Goal: find the biaxial strain in the (001) plane at which the mean nearest-neighbour distance of Ta2O5 (Cmmm) reaches 1.9427 Å, within 0.0020 Å. Calculations with PBEsol in the unnamed plane-wave code answer this. Runs are possible only at -1.6, -0.8, 0, +0.8 and +1.6 %.

A first calculation at -0.8 % yields 1.9230 Å. Next run: +0.8 %, chosen because the value is too low and stretching a crystal usually moves its atoms apart. It gives 1.9435 Å.

This is within the tolerance, so the search ends. An interpolation between runs puts exactly 1.9427 Å at about +0.738 %.